Which of the crystals of space group R3 has the wanted shear modulus

We search 16 crystals of space group R3 for a shear modulus of 44 GPa, within 2 GPa. Candidates are calculated one by one with SevenNet-l3i5+D3(BJ) in SevenNet 0.13.0.

Earlier calculations give the mean nearest-neighbour distance of each candidate:

\begin{tabular}{lr}
\hline
candidate & mean nearest-neighbour distance (Å) \\
\hline
ScAl2InO6 & 1.928 \\
ZnCdGe2O6 & 1.941 \\
AlGaIn2S6 & 2.424 \\
Y3AlO6 & 2.039 \\
Mg2GeSnO6 & 1.964 \\
HfZn2SnO6 & 2.014 \\
HfZn2GeO6 & 1.949 \\
ScGa2InO6 & 1.978 \\
Mg2HfTiO6 & 1.971 \\
La3ScO6 & 2.213 \\
MgTi2NiO6 & 1.907 \\
Y2ScInO6 & 2.133 \\
Y2AlGa3In2O12 & 2.029 \\
HfZn2SiO6 & 1.872 \\
HfZn2PbO6 & 2.035 \\
Ga3SbO6 & 1.991 \\
\hline
\end{tabular}

In crystals of space group R3, a larger mean nearest-neighbour distance tends to come with a lower shear modulus. Earlier results show this, and it steers the next pick. Y2ScInO6 is tried first. Its shear modulus is 61 GPa. This lies above the target. We move to a larger mean nearest-neighbour distance and pick La3ScO6 (2.213 Å). It gives 45 GPa. So this crystal is the one. The search took two runs.